Question: at which pressure does the volume per atom of K2Zn3TeN2 (P6/mmm) reach 23.8 Å³, within 0.1 Å³? We answer it with calculations using LDA in VASP. The available settings are 0, 0.5, 1 and 1.5 GPa. There are no runs at any other setting.

The first calculation, at 0 GPa, yields 24.0 Å³.

Current value: too high. The physics says that pressure lowers the volume per atom, so the next setting is 1 GPa, and it yields 23.4 Å³.

Draw a straight line through the last two points: it hits the target near 0.33 GPa. We take 0.5 GPa, the closest setting, and get 23.7 Å³.

That is within the tolerance, so the search stops here.